### The pressure of AlAs (zinc blende) as a function of isotropic strain

We searched for the isotropic strain that brought the pressure of AlAs (zinc blende) to −5.3 GPa, to within 0.8 GPa, using PBE calculations in the unnamed code. Only a fixed set of settings was available for the simulations: -5.08, -4.93, +1.63, +1.67 and +3.11 %.

The initial run was made at −5.08 % and gave 14.6 GPa. With the current value too high, the search drew on a basic fact: compressing the lattice raises the pressure. Following it, the next run was made at −4.93 % and gave 14.1 GPa.

A linear estimate from the last two runs put the target near +0.890 %, so the run was made at +1.63 %, the closest setting available. It gave −2.9 GPa. According to a linear estimate from the last two points, the target lay at about +2.556 %. The run at +3.11 %, the nearest setting, gave −5.0 GPa. The value was within the tolerance of the target, which ended the search after four runs.